The question is at which share of Al replaced by Li the mean nearest-neighbour distance of CaAl2 (cubic Laves) reaches 3.0239 Å, within 0.0100 Å. We answer it with PBEsol calculations in SIESTA. The available runs are at 0, 25, 62.5, 87.5 and 100 % only.

The first calculation is at 0 %, and it gives 2.9649 Å. The first run used a setting at the end of the range. Its result was too low. Only settings on one side remain. The next run uses 62.5 %. It gives 3.0203 Å. This is close enough to 3.0239 Å, within the tolerance. The search ends after two runs.